Selection of a crystal by electron affinity from films that contain sulfur

To identify which of 12 films that contain sulfur reaches an electron affinity of 2.235 eV, within 0.100 eV, the candidates are calculated in turn with PBE+D3(BJ) in CP2K. Structures relaxed previously with PBE were used for these calculations.

For each candidate, the band gap from earlier calculations is shown in the table.

| candidate | crystal structure | film | band gap (eV) |
|---|---|---|---|
| LaLuS3(100) | P2_1/m | 13.7 Å | 2.153 |
| KSbS2(001) | C2/c | 8.9 Å | 1.451 |
| In4CdAs4S(11-20) | R3m | 6.5 Å | 0.737 |
| CsGaS2(001) | C2/c | 5.5 Å | 2.768 |
| Cs2TeC2SN2(100) | – | 8 Å, Te at the surface | 3.575 |
| ZnCd2S3(11-20) | P3m1 | 8.1 Å | 1.857 |
| CsCSN(100) | – | 8 Å, S at the surface | 4.026 |
| La4S5O(010) | Cm | 4.3 Å | 2.353 |
| Cs2C2SN2O(100) | – | 8 Å, O at the surface | 4.145 |
| AgGaS2(110) | I-42d | 6.1 Å | 1.914 |
| Ba2S3(110) | I4_1md | 6.5 Å | 1.685 |
| CuInS2(11-20) | P3m1 | 3.9 Å | 1.078 |

The choice is guided by earlier results for films that contain sulfur, in which those with a larger band gap mostly have a smaller electron affinity. For La4S5O(010), taken first, the electron affinity is found to be 2.717 eV. Too high a value is obtained, so the search moves to a larger band gap. For CsGaS2(001), with 2.768 eV, the result is 2.178 eV. The crystal sought is thus found after two runs.